I want to find the pressure at which Zr (hcp) has a maximum zone-centre phonon frequency without LO shift of 162.9 cm⁻¹, within 1.0 cm⁻¹. For this, I run r2SCAN calculations in the unnamed plane-wave code. My calculations are restricted to the settings 0, 2, 4 and 6 GPa, so I cannot evaluate any value in between.

My first calculation is at 0 GPa, with a result of 144.5 cm⁻¹.

Because the starting setting was already at the edge of the range and its result was too low, the search can only move in one direction. I take 4 GPa and obtain 163.0 cm⁻¹. This is within the tolerance, so I stop here.